### Picking a crystal from films that contain lead by its surface energy

Which of 14 films that contain lead had a surface energy of 0.54 J/m², within 0.02 J/m²? To find out, we calculated the surface energy of one candidate at a time, using PBEsol in the unnamed code. Before starting, we collected the mean nearest-neighbour distance of every candidate from earlier calculations, as shown in the following table.

```
candidate,crystal structure,film,mean nearest-neighbour distance (Å)
PbO2(010),Pbcn,14.8 Å,2.13
Ge3Pb(11-20),P3m1,4.2 Å,2.54
SiSn2Pb(010),P2_1/m,6.7 Å,2.70
SnPb2Se3(11-20),P-3m1,4.3 Å,2.77
Pb5Te2Se2S(11-20),R3m,4.4 Å,2.82
Cd4PbS5(010),C2/m,3.9 Å,2.48
MgSn2Pb2Se5(010),Imm2,12.0 Å,2.76
ZrTiPb2O6(010),Amm2,8.0 Å,2.01
Pb3O4(100),Pbam,17.0 Å,2.23
K2Ge2Pb2O7(10-10),P-3,15.0 Å,1.97
SiGe3SnPb2C(010),Amm2,8.3 Å,2.37
Pb5TeSeS3(11-20),R3m,8.6 Å,2.78
Pb2Bi2Te5(010),Cm,6.3 Å,2.94
CdPbTe2(11-20),R-3m,6.7 Å,2.91
```

We used a trend seen in earlier results for films that contain lead: those with a larger mean nearest-neighbour distance mostly had a lower surface energy. This guided which candidate we picked.

The first candidate was Pb2Bi2Te5(010), and its surface energy came out as 0.16 J/m².

Too low. We moved to a crystal with a smaller mean nearest-neighbour distance and chose SiGe3SnPb2C(010), at 2.37 Å. Its result was 0.76 J/m².

A straight line through the last two results gave about 2.58 Å for the mean nearest-neighbour distance we needed. The closest candidate still available was Ge3Pb(11-20), at 2.54 Å, and it gave 0.58 J/m².

The result was above the target. We therefore picked SiSn2Pb(010), with a larger mean nearest-neighbour distance of 2.70 Å, and got 0.55 J/m².

Since this matched the target of 0.54 J/m² closely enough, we had found the crystal we wanted.